A target lattice parameter a among crystals with the zinc-blende structure

Suppose we want a crystal with a lattice parameter a of 5.45 Å, give or take 0.10 Å, among 11 crystals with the zinc-blende structure. We calculate the lattice parameter a of the candidates one by one with LDA, using VASP. Here are the candidates with their mean atomic mass, which is known in advance.

| candidate | mean atomic mass (u) |
|---|---|
| BeTe | 68.3 |
| ZrCu | 77.4 |
| RbBr | 82.7 |
| SmS | 91.2 |
| CdS | 72.2 |
| NaH | 12.0 |
| LaBi | 173.9 |
| CoO | 37.5 |
| LiH | 4.0 |
| LaTe | 133.3 |
| YSb | 105.3 |

For crystals with the zinc-blende structure, earlier results show that the mean atomic mass and the lattice parameter a mostly rise together, so that a higher mean atomic mass goes with a larger lattice parameter a. We used this trend to pick the next candidate.

We start with SmS. Its lattice parameter a is 6.28 Å.

This is too high, so we next take a crystal with a lower mean atomic mass: BeTe, whose mean atomic mass is 68.3 u. It gives 5.56 Å.

We need to bring the value down, so the next crystal should have a lower mean atomic mass. We pick CoO (37.5 u) and get 4.28 Å.

In all, three runs were made. Read together with the rule behind the search, their results put the mean atomic mass of the wanted crystal between 37.5 u and 68.3 u. No remaining candidate has a mean atomic mass in that range, so the search ends without a result. The closest was BeTe, at 5.56 Å.